# Tuning the density of ScAl2 (cubic Laves) by share of Al replaced by Ga

Task: find the share of Al replaced by Ga at which ScAl2 (cubic Laves) has a density of 6.074 g/cm³ (tolerance 0.100 g/cm³). Calculations are run with PBEsol in the unnamed code. Calculations can be carried out at 0, 25, 50, 75 and 100 % and at no other settings.

Starting at 25 %, a value of 3.814 g/cm³ is found. Result too low. A second setting, 50 %, is tested to fix the direction. It gives 4.555 g/cm³. The value moved toward the target without reaching it. At 100 %, further along, 6.034 g/cm³ is obtained. This is within the tolerance, and the search ends.

The runs described above are tabulated below in order of execution.

```
share replaced (%),density (g/cm³)
25,3.814
50,4.555
100,6.034
```